**Adjusting the density of AlGa2As3 (P3m1) by varying the biaxial strain in the (10-10) plane**

Which biaxial strain in the (10-10) plane brings the density of AlGa2As3 (P3m1) to 4.92 g/cm³, within 0.01 g/cm³, was established by successive PBE+D4 calculations with VASP 6.6.1. Only the settings -2.4, -1.6, -0.8 and 0 % can be examined, as the runs are restricted to these values.

A first run at −1.6 % produces 4.86 g/cm³. Because stretching a crystal usually lowers its density, a result that is too low points to the side of the range where −2.4 % lies, and the run at that setting gave 4.92 g/cm³. That result falls within the tolerance, which brought the search to an end.